## A search over biaxial strain in the (010) plane for a given mean nearest-neighbour distance in TaNb5P6 (Imm2)

For TaNb5P6 (Imm2), we look for the biaxial strain in the (010) plane that brings the mean nearest-neighbour distance to 2.5252 Å, allowing a tolerance of 0.0020 Å. Each run is a calculation with PET-OMAD-S in UPET. We should keep in mind that runs can only be made at the following settings: -2.4, -1.2, 0, +1.2 and +2.4 %.

The first calculation is done at 0 %. It gives 2.5164 Å. The value so far is too low. Since stretching a crystal usually moves its atoms apart, the next setting should lie on the side this indicates, and so we take +1.2 %, which gives 2.5264 Å. The result is close enough to the target of 2.5252 Å, and no further runs are needed. An interpolation between the runs places exactly 2.5252 Å at roughly +1.06 %.